Pressure needed to reach a target density in Si7Ge4PbC4 (P3m1)

We look for the pressure at which the density of Si7Ge4PbC4 (P3m1) equals 5.41 g/cm³, allowing a tolerance of 0.02 g/cm³. The answer comes from calculations with PBEsol in VASP 6.6.1. For this question, results exist at 0, 2.5, 5 and 7.5 GPa only.

The search starts at 0 GPa, and the value there is 4.98 g/cm³. Because pressure raises the density, a result that is too low tells us which side to search on. The next run uses 5 GPa and gives 5.29 g/cm³. The last two results, joined by a straight line, reach the target at about 6.9 GPa. Taking the nearest available setting, 7.5 GPa, gives 5.40 g/cm³. This is close enough to 5.41 g/cm³ to stop, after three runs in total.

For reference, the runs described in this section are listed below in the order they were performed.

```
pressure (GPa)  density (g/cm³)
0                          4.98
5                          5.29
7.5                        5.40
```